This page tracks a search: what share of Zn replaced by Cd brings the volume per atom of ZnTe (zinc blende) to 27.2 Å³, to within 0.3 Å³? The calculations use bond-order in LAMMPS 22 Jul 2025. Only 0, 25, 50, 75 and 100 % are available as settings for the runs.

The first run, at 100 %, gives 34.1 Å³.
Our first run sits at an extreme setting, and its value comes out too high. Only settings on one side remain, so we try 50 % next, which gives 30.6 Å³.
From the last two runs, a linear estimate gives about 1 %. The nearest setting we can use is 0 %, and it gives 27.4 Å³.
That is close enough to the target of 27.2 Å³, and the search ends.